Which of 11 crystals of space group Fm-3m has an effective hole mass of 1.943 mₑ, within 0.040 mₑ? To answer this, PBE calculations are run in VASP on one candidate after another.

Earlier calculations provide the minimum direct gap of each candidate, and the table below summarises them.

\begin{tabular}{lr}
\hline
candidate & minimum direct gap (eV) \\
\hline
HfTiSn2O6 & 1.82 \\
Sr2ZrHfO6 & 3.50 \\
BiF3 & 4.12 \\
BaSrHf2O6 & 3.64 \\
Cs2AgSbI6 & 1.37 \\
Ba2TaAsO6 & 2.37 \\
Ba2TaAlO6 & 3.53 \\
HfTiPb2O6 & 2.55 \\
Cs3As & 0.92 \\
Cs3Sb & 0.97 \\
Sr2HfSnO6 & 3.76 \\
\hline
\end{tabular}

The choice was guided by a trend seen in earlier results for crystals of space group Fm-3m, namely that a larger minimum direct gap mostly comes with a larger effective hole mass. For Ba2TaAsO6, the first candidate, the effective hole mass is 0.338 mₑ. With the result too low, Sr2HfSnO6 is chosen next for its larger minimum direct gap of 3.76 eV. It gives 1.212 mₑ. This is too low, so a crystal with a larger minimum direct gap is tried next: BiF3, whose minimum direct gap is 4.12 eV. It gives 1.957 mₑ. This crystal is therefore the one that was sought, found after three runs.